To find where the mean nearest-neighbour distance of ScAl (CsCl type) comes to 2.882 Å, within 0.001 Å, we vary the biaxial strain in the (111) plane and calculate each setting with PBEsol in VASP. Only the settings 0, +1.5, +3 and +4.5 % are available for calculation.

The first run, at 0 %, gives 2.898 Å. No setting lies past the first one, and that first run gives a value that is too high. The search therefore turns to the remaining side and tries +3 %, which produces 2.887 Å. Drawing a straight line through the two latest points puts the target near +4.4 %. At +4.5 %, the nearest setting we can use, the value is 2.882 Å. The value falls inside the tolerance around the target, which ends the search after three runs.

The following table collects each calculation from the text, in the sequence in which it ran.

```
strain (%)	mean nearest-neighbour distance (Å)
0	2.898
3	2.887
4.5	2.882
```